**Choice of the biaxial strain in the (001) plane for a given density of Fe2SbAs (Amm2)**

The aim is to find the biaxial strain in the (001) plane at which Fe2SbAs (Amm2) has a density of 8.34 g/cm³, to within 0.02 g/cm³. Calculations use PBEsol in the unnamed plane-wave code. Calculations can be done at 0, +1, +2 and +3 % only.

A first calculation at 0 % yields 8.54 g/cm³.

The current result is too high. It is known that stretching a crystal usually lowers its density. This points to +1 %, which gives 8.47 g/cm³.

Drawing a straight line through the last two results gives about +2.9 %. At +3 %, the nearest setting, the result is 8.30 g/cm³.

Between +1 % and +3 % the result crosses the target. At +2 % it is 8.39 g/cm³.

The search ends without a match. The target of 8.34 g/cm³ sits between the results for +2 % and +3 %. These settings are adjacent, and neither result is close enough. The best is +3 %, giving 8.30 g/cm³. Interpolating linearly gives an estimate of about +2.6 %.